There are 10 crystals of space group R3m to choose from. We look for one with a density of states near the Fermi level of 0.164 states/eV per atom, within 0.010 states/eV per atom, calculating one candidate at a time with PBE+D3(BJ) in CP2K 2026.2. Before these calculations, the structures were relaxed with PBE. The table below lists the mean atomic masses of the candidates, which are already known.

| candidate | mean atomic mass (u) |
|---|---|
| InAu2SnSb2 | 145.2 |
| Si2Ge5C3 | 45.5 |
| GeSn4C3 | 72.9 |
| AuSbTe2 | 143.5 |
| Li4CuAgBi2 | 77.1 |
| AlInSbN | 69.4 |
| Ga2Sb3AsP4 | 70.4 |
| GaInCuO4 | 44.6 |
| GaInAsN | 68.4 |
| ZnSiSbAs | 72.5 |

The choice is guided by a trend seen in earlier results for crystals of space group R3m. In these, the density of states near the Fermi level is mostly higher where the mean atomic mass is higher.

The first candidate is ZnSiSbAs. Its density of states near the Fermi level comes out as 0.332 states/eV per atom.

Since the value is too high, the next candidate should have a lower mean atomic mass. For GaInCuO4 (44.6 u), the result is 0.049 states/eV per atom.

By a linear estimate from the last two results, the target corresponds to a mean atomic mass near 55.9 u. The closest remaining candidate is Si2Ge5C3 (45.5 u), which yields 0.174 states/eV per atom.

This value is close enough to the target of 0.164 states/eV per atom. The search among the crystals ends here.